Share of Sn replaced by Si and the mean nearest-neighbour distance of Ti4PdPt3Sn4 (P-43m)

The aim of this series of runs is to find the share of Sn replaced by Si at which the mean nearest-neighbour distance of Ti4PdPt3Sn4 (P-43m) reaches 2.58 Å, within 0.01 Å. Each run is an rSCAN calculation in VASP. Because runs are possible only at 0, 25, 50, 75 and 100 %, any setting outside this list lies beyond what the data set can address.

The initial run is made at 25 % and gives 2.60 Å.

The result is too high, but one run cannot show which way the setting should change, so the next calculation is done at 50 %. It gives 2.58 Å.

This is within the tolerance of the target, so the search ended here after two runs.